### Finding the biaxial strain in the (001) plane that gives Ni6PtIrSi8 (Pm) the wanted in-plane stress

We looked for the biaxial strain in the (001) plane at which the in-plane stress of Ni6PtIrSi8 (Pm) comes to -7.611 GPa, give or take 0.700 GPa. All runs were done with PBEsol in VASP. Keep in mind that results exist only at -2.4, -1.2, +1.2 and +2.4 %.

We start at +1.2 %, which gives 3.497 GPa.

The value so far is too high. Since more stretching needs more tensile stress, the next setting to try is -1.2 %, which gives -3.887 GPa.

A straight line through the last two runs reaches the target at about -2.4 %. The nearest available setting is -2.4 %, which gives -8.004 GPa.

This lands within the tolerance around the target of -7.611 GPa, so no further runs are needed.

Below is every run from this entry, sorted by when it was made.

```
strain (%)  in-plane stress (GPa)
1.2                         3.497
-1.2                       -3.887
-2.4                       -8.004
```